Tuning the lattice parameter c of H2C11OF4 (P-1) by pressure

Calculations with rVV10, run in the unnamed code, were set up to find the pressure at which the lattice parameter c of H2C11OF4 (P-1) reached 14.045 Å, give or take 0.030 Å. Only a fixed set of settings was available for the simulations: 0, 2, 4 and 6 GPa.

The first run, at 4 GPa, gave 14.176 Å. The value so far was too high. Since pressure usually shortens the lattice parameters, the next run used 6 GPa, which gave 14.045 Å. With that, the target of 14.045 Å was met, and the search stopped.